Which of 10 crystals of space group P-42m has a bulk modulus of 176.4 GPa, within 5.0 GPa? We calculate the bulk modulus for one candidate at a time, with PET-MAD-S 1.6 in UPET 0.3.1.

The volume per atom of each candidate is known from earlier calculations:

| candidate | volume per atom (Å³) |
|---|---|
| YGa6InN8 | 12.6 |
| Cu2AuAsTe4 | 28.2 |
| In4As2PN | 24.0 |
| Y2TiAlN4 | 14.4 |
| In4SbAs2P | 29.2 |
| ScGa6InN8 | 12.2 |
| In4AsP2N | 23.4 |
| B4Sb2AsP | 15.2 |
| YTi2AlN4 | 12.9 |
| Cu2AuAsSe4 | 22.9 |

Among crystals of space group P-42m, a larger volume per atom has mostly gone with a lower bulk modulus in earlier results, and the choice follows this. The first calculation, for In4As2PN, gives 72.3 GPa. The value falls short, so we choose a smaller volume per atom. ScGa6InN8, with 12.2 Å³, gives 174.4 GPa. This crystal is therefore the one looked for. Search complete after two runs.